Calculations with PET-OMAD-S in UPET 0.3.1 were used to find the share of Ag replaced by Li at which the maximum zone-centre vibration frequency of AlAgTe2 (P3m1) came to 351 cm⁻¹, to within 2 cm⁻¹. Runs were available for 0, 33.3, 66.7 and 100 %, and only for these.

The search began at 66.7 %, which gave 344 cm⁻¹. A second run was made at 100 %, because the value was too low and one run did not show the direction. This run gave 356 cm⁻¹. The closest result was 356 cm⁻¹, obtained with 100 %. No setting fell within the tolerance: the neighbouring settings 66.7 % and 100 % gave results on either side of 351 cm⁻¹, and a straight line between them reached it at about 86 %.